The task is to locate the strain along [11-20] under uniaxial stress at which ZnS (wurtzite) reaches a minimum direct gap of 2.15 eV, with a tolerance of 0.01 eV. Calculations were done with PBEsol in VASP 6.6.1. Only the following settings can be checked: -3, -2, -1 and 0 %.

First, at −2 %: 2.09 eV. A second point is needed to find the direction, as the value is too low. At 0 % it is 2.15 eV. That is within tolerance of the target, so the search stops here.